You wanted to know what biaxial strain in the (001) plane brings the volume per atom of YB6 (Pm-3m) to 10.3 Å³, give or take 0.1 Å³. I ran r2SCAN calculations in the unnamed plane-wave code to find out. Bear in mind that the only settings available for runs are 0, +1.5, +3 and +4.5 %.

At 0 %, the starting point, the result was 9.8 Å³. Because stretching a crystal usually gives it more volume, a value that is too low tells you which side of the range to search. I therefore went to +1.5 % and got 10.0 Å³. Since the value moved towards the target without reaching it, I carried on in the same direction to +3 %, which gave 10.3 Å³. That falls within the tolerance, so no further runs were needed.

I've listed every run below in the order it was carried out.

<table>
<tr><th>strain (%)</th><th>volume per atom (Å³)</th></tr>
<tr><td>0</td><td>9.8</td></tr>
<tr><td>1.5</td><td>10.0</td></tr>
<tr><td>3</td><td>10.3</td></tr>
</table>